Finding the thickness of a hydrogen-capped film with (10-10) faces that gives SiC (wurtzite) a wanted ionisation energy

At which thickness of a hydrogen-capped film with (10-10) faces does the ionisation energy of SiC (wurtzite) reach 5.530 eV, within 0.009 eV? To answer this, calculations with HSE06@PBE in GPAW 26.7.0 are run at several settings. It should be kept in mind that the geometries come from a prior relaxation with r2SCAN. For this question we are restricted to runs at 5.3, 8, 10.7 and 13.3 Å.

The first run, at 5.3 Å, gives 5.684 eV.
An extreme setting was used for the first run, and the value it produced is too high. This leaves settings on one side only, and the natural next step is 10.7 Å. That run gives 5.531 eV.
The result is close enough to the target value of 5.530 eV to fall within the tolerance, and the search is complete after two runs.